The task is to find, among 12 crystals of three elements, one whose density is 7.87 g/cm³ within 0.20 g/cm³. Candidates are calculated one by one with PET-OMAD-S+D3(BJ), using UPET 0.3.1.

Already available for all candidates is the mean atomic mass, listed in the following table.

| candidate | mean atomic mass (u) |
|---|---|
| K2BaS2 (P-3m1) | 56 |
| AlIn3As4 (R3m) | 84 |
| Ru2SiGe (P2_1) | 76 |
| BeSnAs2 (I-42d) | 69 |
| SnSiO4 (Pmn2_1) | 35 |
| Al6GaN7 (R3m) | 24 |
| Sr2SeS (P4/mmm) | 72 |
| ZnCd3Se4 (Cm) | 90 |
| Al2InN3 (R3) | 35 |
| W2Se3S (P3m1) | 106 |
| HfSi5C6 (P3m1) | 33 |
| Mo5Te3Se7 (Cm) | 94 |

In the search that follows, one guide is the trend seen earlier for crystals of three elements: where the mean atomic mass is higher, the density is mostly higher as well.

A first calculation, for Sr2SeS, yields a density of 4.39 g/cm³. Being too low, the value points to a higher mean atomic mass. Accordingly, W2Se3S (106 u) is calculated next, giving 9.67 g/cm³. According to a straight line through the two most recent results, the target corresponds to a mean atomic mass of about 94 u. Of the crystals not yet calculated, Mo5Te3Se7, with 94 u, lies nearest, and it gives 7.85 g/cm³. Since this falls within the tolerance, the search is complete and this crystal is the answer.